Biaxial strain in the (100) plane as a control parameter for the in-plane stress of Bi3SbTe6 (Cm)

This section describes a search for the biaxial strain in the (100) plane that brings the in-plane stress of Bi3SbTe6 (Cm) to -0.7 GPa, with a tolerance of 0.1 GPa. All runs use PBE+D3(BJ) in VASP. Calculations can be performed only at -2, -1, +1 and +2 %.

The first run is made at +2 % and gives 1.2 GPa.

Because more stretching needs more tensile stress and the current value is too high, -1 % is chosen for the next run. It yields -0.7 GPa. The search therefore ends, the target of -0.7 GPa having been reached within the tolerance after two runs.